**Setting the in-plane stress of NbCrW2N4 (P3m1) by variation of biaxial strain in the (0001) plane**

The question addressed was at what biaxial strain in the (0001) plane the in-plane stress of NbCrW2N4 (P3m1) would be -6.834 GPa, with a tolerance of 2.000 GPa. It was answered by a series of PBEsol calculations in the unnamed code. Runs were possible only at the following settings: -2, -1, +1 and +2 %.

The first run, at +2 %, gave 13.800 GPa. The current value was too high, and because more stretching needs more tensile stress, the search turned to the side this implied. At -1 % the result was -7.922 GPa. As this was within the tolerance, the search stopped at that point. Interpolating between the runs, the setting for precisely -6.834 GPa was estimated at about -0.85 %.